To find a band gap of 6.91 eV within 0.10 eV among 8 crystals of space group Pm-3m, we calculated the candidates one at a time with HSE06@PBE in GPAW. For the structures, we relied on a prior relaxation with PBEsol.

The mean atomic mass is already known for every candidate and is listed below.

| candidate | mean atomic mass (u) |
|---|---|
| Na4ClF3 | 23.05 |
| Ca3SbN | 51.20 |
| K3TeF | 52.78 |
| Na4IF3 | 34.48 |
| CaMg3S4 | 30.15 |
| Na4HI3 | 59.21 |
| Li4ICl3 | 32.63 |
| Na4BrF3 | 28.61 |

Since earlier results for crystals of space group Pm-3m show a higher mean atomic mass mostly going with a smaller band gap, the search follows that pattern when choosing candidates. First up is Na4HI3. Its band gap comes out at 3.92 eV. Too low. We move to a lower mean atomic mass and try Na4IF3 (34.48 u), which gives 6.18 eV. A straight line through the last two results puts the target at a mean atomic mass of about 26.49 u. Of the crystals left, Na4BrF3 comes nearest (28.61 u) and gives 6.88 eV. This is the crystal the search was after, found after three runs.